### Finding the thickness of a film with (110) faces at which W (bcc) has a desired density of states near the Fermi level

This study addressed the thickness of a film with (110) faces required for a density of states near the Fermi level of 0.88 states/eV per atom in W (bcc), within 0.01 states/eV per atom. The density of states near the Fermi level was calculated with PBE using PySCF. The crystal structures had been relaxed with PBEsol before these calculations. Only the settings 4.5, 6.7, 8.9 and 11.2 Å were available for the calculations.

A first calculation was performed at 8.9 Å and yielded 0.73 states/eV per atom.

The value so far was too low, so a second calculation was performed at 6.7 Å to determine the direction. This gave 0.87 states/eV per atom.

This met the target of 0.88 states/eV per atom within the tolerance, completing the search after two runs.